## Reaching a target mean nearest-neighbour distance in HfWSe2S2 (P3m1) by adjusting the pressure

At what pressure does the mean nearest-neighbour distance of HfWSe2S2 (P3m1) come to 2.516 Å, within 0.001 Å? Calculations with PBE+D3(BJ) in GPAW answer this. The available settings are limited to 0, 0.5, 1 and 2 GPa.

The first calculation is done at 0 GPa. It comes out at 2.521 Å.

Our current value is too high, and pressure usually brings the atoms closer together. The search therefore moves to 0.5 GPa, which gives 2.519 Å.

Drawing a straight line through the last two results, we expect the target near 1.25 GPa. We take the closest available setting, 1 GPa, and get 2.516 Å.

This lies within the tolerance around the target of 2.516 Å, and the search stops after three runs.